## Finding the thickness of a film with (110) faces that gives AlN (rock salt) a target surface energy

Which thickness of a film with (110) faces brings the surface energy of AlN (rock salt) to 2.988 J/m², give or take 0.006 J/m²? The answer comes from SevenNet-l3i5 calculations in SevenNet 0.13.0. The data set covers 4.3, 10, 15.7 and 21.5 Å and no intermediate settings.

The first run, at 10 Å, gives 3.062 J/m². One run cannot show the direction, and this one came out too high. The next run, at 4.3 Å, gives 3.304 J/m². Moving in this direction took the value further from the target, so the next run switches sides to 15.7 Å. It gives 3.005 J/m². The change went the right way and fell short, so the search continues to 21.5 Å, where the result is 2.991 J/m². This is within the tolerance, so the search ends here.